## Data on WSe3 (P4/ncc): share of W replaced by Mo and the resulting band gap

Runs with r2SCAN+rVV10 in VASP are used to find the share of W replaced by Mo at which WSe3 (P4/ncc) has a band gap of 0.372 eV, to within 0.005 eV. All crystal structures were relaxed beforehand with PBE+D3(BJ). Calculations are available only at the following settings: 0, 25, 50, 75 and 100 %.

The first run, at 0 %, gives 0.449 eV. The search proceeds to 50 % and obtains 0.421 eV. This follows from the first run, made at the edge of the range, having returned too high a value, which left only one side to explore. That moved towards the target without reaching it, so the search goes further, to 75 %, which gives 0.370 eV. The result agrees with the target of 0.372 eV within the tolerance, so the search stops here. An interpolation between the runs places exactly 0.372 eV at about 74.0 %.